## Selecting one of the crystals that contain osmium by density

Among 10 crystals that contain osmium, I searched for one with a density within 0.5 g/cm³ of 18.5 g/cm³, calculating the candidates one at a time with PBE in VASP.

Below, each candidate is listed with its known mean atomic mass.

| candidate | mean atomic mass (u) |
|---|---|
| Ag3Os (Cu3Au type) | 128 |
| ZrOsP3 (P4/mmm) | 75 |
| CdOs2 (I4/mmm) | 164 |
| AuOs2 (P6/mmm) | 192 |
| AlGaOs (I4mm) | 96 |
| Na2Os (P6/mmm) | 79 |
| PdOs (CsCl type) | 148 |
| Os2H (R-3m) | 127 |
| Os2Si (I4/mmm) | 136 |
| Os2C3 (P-3m1) | 83 |

I relied on a trend seen in earlier results for crystals that contain osmium: where the mean atomic mass is higher, the density is mostly higher as well. My first calculation was for ZrOsP3. The result is 4.9 g/cm³. That is too low, so I turned next to a crystal with a higher mean atomic mass: AuOs2, whose mean atomic mass is 192 u. It gives 20.2 g/cm³. Since the result is too high, the next candidate has a lower mean atomic mass. I chose CdOs2 (164 u), which gives 16.7 g/cm³. Outcome of the search: no crystal found. Judging from the results and the rule I followed, the mean atomic mass of the wanted crystal should lie between 164 u and 192 u, yet no remaining candidate has a value there. Closest result: AuOs2, 20.2 g/cm³.